**Which shear strain between [110] and [001] gives InP (zinc blende) the wanted minimum direct gap?**

The aim is a minimum direct gap of 0.38 eV for InP (zinc blende), within 0.01 eV, by changing the shear strain between [110] and [001]. Each setting was calculated with PBE, using CP2K 2026.2. One thing to be aware of is that the setting cannot be varied freely. Runs are possible at 0, +1.2, +2.4 and +3.6 % and at no other values.

A first run at +2.4 % gives 0.30 eV. The value is too low, but a single run cannot show which way the setting should change. A second run at +1.2 % gives 0.34 eV. From the last two runs, a linear estimate gives about 0.0 %. Taking the nearest available setting, 0 %, the result is 0.38 eV. Since this is within the tolerance, the search is finished, with three runs in total.

So you can follow the steps, I have put all the runs in a table in the order they were made.

```
strain (%)  minimum direct gap (eV)
2.4                            0.30
1.2                            0.34
0                              0.38
```